For HfTi2Ni3Sn3 (Imm2), which strain along [001] under uniaxial stress brings the volume per atom to 18.15 Å³, within 0.01 Å³? We calculate it with PBE, using VASP. The settings we can actually compute are -0.8, 0, +0.8 and +1.6 %, and no others.

At 0 % the result is 18.08 Å³. We are too low at the moment. We know that stretching a crystal usually gives it more volume. That points to +0.8 %, which gives 18.15 Å³. The result matches 18.15 Å³ within the tolerance, which ends the search after two runs.